### Finding the biaxial strain in the (001) plane that gives LiMg2Pt (Heusler) the required in-plane stress

The question is at which biaxial strain in the (001) plane the in-plane stress of LiMg2Pt (Heusler) reaches -0.7 GPa, within 0.1 GPa. We answer it with PBEsol calculations in GPAW 26.7.0. Only the settings -1, -0.5, +0.5 and +1 % can be used here, so any value in between has to be judged from these runs.

The first run, at +1 %, gives 0.8 GPa.

At this point the result is too high. It is known that more stretching needs more tensile stress. Following that, the next run uses +0.5 %, and the value there is 0.4 GPa.

Drawing a straight line through the last two results, the target falls at about -0.88 %. The nearest setting we can use is -1 %. It gives -0.7 GPa.

This falls inside the tolerance, so no further runs are needed. In total the search took three runs.

All of the runs discussed so far are summarised below, in the order in which they were performed.

```
strain (%)  in-plane stress (GPa)
1                             0.8
0.5                           0.4
-1                           -0.7
```